# Setting the maximum zone-centre phonon frequency without LO shift of Ni (hcp) by varying the biaxial strain in the (10-10) plane

We search for the biaxial strain in the (10-10) plane that sets the maximum zone-centre phonon frequency without LO shift of Ni (hcp) to 294.9 cm⁻¹ within 0.5 cm⁻¹. Each run uses r2SCAN in VASP 6.6.1. Calculations are available only at -3, -2, -1 and 0 %.

The initial setting is −1 %. It yields 301.7 cm⁻¹. The result lies above the target. A second run at −2 % is needed to find the direction. It yields 303.7 cm⁻¹. The last step went the wrong way. We move to the other side, to 0 %. It gives 294.9 cm⁻¹. This is within the tolerance, so no further run is needed.